## A search through crystals of space group P-4m2 for a specific effective hole mass

To find which of 13 crystals of space group P-4m2 has an effective hole mass of 0.35 mₑ within 0.06 mₑ, I calculated the effective hole mass for one candidate at a time with PBE in CP2K. The crystal structures were relaxed beforehand with PBEsol, not with the method used for these values.

Here are the minimum direct gaps of the candidates, taken from calculations done before:

```
candidate,minimum direct gap (eV)
ScTaO4,2.98
Ga3InTl2P6,0.38
Al2Ga3InP6,1.50
CsTiCuN2,1.08
GaAlAs2,1.06
CsLiSnN2,0.86
AlBP2,0.74
B2PN,0.45
Y2TaNbO8,2.45
Li4Ti2SiGeO10,3.80
NbInO4,2.33
NaTiCuN2,1.44
Zr2HfGeO8,1.10
```

For crystals of space group P-4m2, previous results suggest that the minimum direct gap and the effective hole mass tend to rise together. So a candidate with a larger minimum direct gap is likely to have a larger effective hole mass as well.

The first candidate is NbInO4, and its effective hole mass comes out at 1.55 mₑ. That is too high, so the next candidate should have a smaller minimum direct gap: AlBP2, with 0.74 eV. It gives 0.32 mₑ. So this crystal is the one, found after two runs.